## Reaching a set band gap in Si (diamond) by varying the strain along [111] under uniaxial stress

Which strain along [111] under uniaxial stress puts the band gap of Si (diamond) at 1.073 eV, within 0.020 eV? Calculations with G0W0@LDA in ABINIT 10.8.3 settle it. All structures had been relaxed with r2SCAN before these runs. Runs are only available at -3, -2, -1 and 0 %.

At 0 % the result is 1.162 eV.

The value from the first run, at the edge of the available settings, is too high. That leaves one direction only, and -1 % gives 1.077 eV.

This is within the tolerance, and the search is done.